Here is a search problem. For Si2Ge3Sn (Cc), at which biaxial strain in the (001) plane does the minimum direct gap come to 0.24 eV within 0.02 eV? The runs use PBE in VASP 6.6.1. For this exercise, a calculation can be done at -1.5, -0.75, 0 and +0.75 %, but not in between or beyond these values.

The first run, at 0 %, gives 0.41 eV. We are above the target and need a second point to find the direction. At +0.75 %, the result is 0.23 eV. We are within the tolerance now, and the search stops.